Search among crystals that contain aluminium for a target formation energy

We look for a crystal among 10 crystals that contain aluminium with a formation energy of -0.572 eV/atom, to within 0.030 eV/atom. Each run covers one candidate, with r2SCAN in VASP 6.6.1. Earlier calculations give the following volume per atom for the candidates:

| candidate | volume per atom (Å³) |
|---|---|
| AlGa2As2P (P3m1) | 21.9 |
| AlCuSeS (P-4) | 19.9 |
| AlGa2P3 (Cm) | 20.3 |
| YSc2Al3N6 (P2/m) | 11.0 |
| Al3Fe4 (I4/mmm) | 12.7 |
| YAl2GaN4 (P3m1) | 12.4 |
| Al4Ni2CuIr (Pmm2) | 12.5 |
| AlAs (Pa-3) | 21.1 |
| Al3In2N5 (R3m) | 12.4 |
| Y2AlInN4 (Pmm2) | 12.7 |

Among crystals that contain aluminium, a larger volume per atom has mostly gone with a higher formation energy in earlier results, and the choice follows this.

Run 1, YSc2Al3N6: -1.531 eV/atom.

Below target. The next candidate, AlAs, has a larger volume per atom of 21.1 Å³ and gives -0.454 eV/atom.

Linear estimate from the last two results: volume per atom about 20.0 Å³. Nearest remaining: AlCuSeS, with 19.9 Å³, giving -0.865 eV/atom.

A straight line through the last two results meets the target at a volume per atom of about 20.8 Å³, so we calculate AlGa2P3, the nearest remaining at 20.3 Å³, and get -0.593 eV/atom.

This crystal is therefore the one looked for. Search complete after four runs.